## Screening of crystals that contain sulfur for a target effective hole mass

The 12 candidates are crystals that contain sulfur, and the aim is an effective hole mass of 0.442 mₑ within 0.060 mₑ. Calculations use r2SCAN+rVV10 in VASP 6.6.1, one candidate per run.

The candidates and their minimum direct gap, taken from earlier calculations:

```
candidate    structure  minimum direct gap (eV)
BiSBr             Pnma                      2.3
GeSnTeS            R3m                      0.5
Cd3Bi2S2Cl8       C2/m                      3.1
SnPS3              R-3                      1.9
GeSnSeS         P2_1/m                      1.1
AlGaAu2S4          I-4                      0.8
ZnS               Cmcm                      2.7
H2C4SN          P2_1/c                      3.0
SnS               Pnma                      1.3
PtSnS4            C2/m                      1.5
ScGeBi3S7         P3m1                      1.2
HgPbS2             R3m                      1.3
```

Previous results for crystals that contain sulfur indicate that a larger minimum direct gap mostly comes with a larger effective hole mass. Candidates were chosen with this in mind.

The search starts with ScGeBi3S7, for which an effective hole mass of 1.520 mₑ is obtained. The value lies above the target. A smaller minimum direct gap is therefore sought, and GeSnTeS, at 0.5 eV, gives 0.126 mₑ. A straight line through the last two points meets the target at a minimum direct gap of about 0.7 eV. AlGaAu2S4 is taken as nearest, at 0.8 eV, and gives 0.460 mₑ. This crystal is the one sought, and the search ends.